Which pressure brings the Drude plasma energy of Pt2Si (I4/mmm) to a set value?

Which pressure gives Pt2Si (I4/mmm) a Drude plasma energy of 7.309 eV, to within 0.004 eV? Runs with PBEsol in the unnamed code settle the question. Only the settings 0, 2, 4, 6 and 8 GPa are available for runs.

The search begins at 0 GPa, which gives 7.220 eV. The first value is too low, and the setting behind it already lies at the edge of the range. The remaining candidates all lie on one side, and 2 GPa comes next. It yields 7.240 eV. Drawing a straight line through the last two results puts the target near 8.9 GPa. The run at 8 GPa, the nearest setting, gives 7.308 eV. The value is within the tolerance, and the search ends after three runs.